Looking for a transverse speed of sound of 6.16 km/s within 0.10 km/s among 11 crystals of space group R-3c, calculating one candidate at a time with PET-OMAD-S in UPET 0.3.1. We already have the mean atomic mass for all candidates, listed here:

| candidate | mean atomic mass (u) |
|---|---|
| TaAgO3 | 67 |
| Ga2Se3 | 75 |
| In2Se3 | 93 |
| LuBS3 | 56 |
| Ti2O3 | 29 |
| CdCO3 | 34 |
| Y2Se3 | 83 |
| InBO3 | 35 |
| Al2S3 | 30 |
| Al2Se3 | 58 |
| AlBO3 | 17 |

Earlier work on crystals of space group R-3c suggests a rule of thumb: where the mean atomic mass is higher, the transverse speed of sound is mostly lower. We follow it here. Run 1 is Ti2O3, and the transverse speed of sound comes out as 3.37 km/s. Below target. Next is AlBO3, with a lower mean atomic mass (17 u). Result: 6.09 km/s. So this crystal is the one the search was after. Done after two runs.